For AlBN2 (P3m1), the biaxial strain in the (0001) plane giving a mean nearest-neighbour distance of 1.6591 Å within 0.0010 Å is sought by calculation (PET-MAD-S 1.6, UPET 0.3.1). Only the following settings are open for runs: 0, +1.5, +3 and +4.5 %.

Starting at 0 %, the result is 1.6431 Å.

Current value: too low. Since stretching a crystal usually moves its atoms apart, the next setting is +3 %. Result: 1.6586 Å.

That meets the target 1.6591 Å within tolerance. Search stopped after two runs.